I want to find the thickness of a film with (110) faces at which GaAlSb2 (I-42d) has a band gap of 0.92 eV, within 0.02 eV. For this I use MS0 in VASP. For the structures I relied on a prior relaxation with HSE06, a separate method from the one behind these numbers. The runs I have available cover 4.3, 8.7, 13 and 17.4 Å and nothing in between.

At 17.4 Å I obtain 0.85 eV.

Since the first run sat at the edge of the range and fell short, I can only move in one direction. I take 8.7 Å and obtain 0.91 eV. The result lies within the tolerance of the target, so I am done after two runs.